To find the share of Mn replaced by Mg at which the density of MnNi2Sn (Heusler) comes to 8.700 g/cm³ (within 0.070 g/cm³), I ran PBE calculations in VASP. Keep in mind that calculations could only be done for 0, 25, 50, 75 and 100 %.

First try: 75 %, which gives 7.656 g/cm³.

Since the value is too low and a single point gives no direction, I tried 50 % next, which gives 7.998 g/cm³.

That moved the right way but not far enough, so the next run is at 0 %, further on. It gives 8.692 g/cm³.

That is within tolerance of the target, so the search stops here.